The aim is to find the thickness of a film with (11-20) faces that gives Cd2PI (P3m1) a band gap of 0.99 eV, within 0.06 eV. This is worked out with a series of calculations using PBEsol in GPAW. The possible settings are 4.3, 6.5, 8.7 and 10.9 Å. Runs at other values are not an option.

To begin with, a run at 8.7 Å gives 1.36 eV. The value is above the target, and it is not yet clear which way the setting should change. At 6.5 Å the result is 1.56 eV. Since the value drifted further from the target, we switch to the other side, at 10.9 Å, and get 0.99 eV. That is within the tolerance, so the search ends here after three runs.